## Finding the biaxial strain in the (10-10) plane that gives Sb (R-3m) a set in-plane stress

Question: at which biaxial strain in the (10-10) plane does the in-plane stress of Sb (R-3m) reach 1.29 GPa, within 0.10 GPa? Answered with PET-OMAD-S calculations in UPET. Runs are limited to -2, -1, +1 and +2 %.

Initial setting +1 % gives 0.68 GPa.

The value so far is too low. Since more stretching needs more tensile stress, the next setting is +2 %, which gives 1.26 GPa.

This meets the target within the tolerance, and no further runs are needed.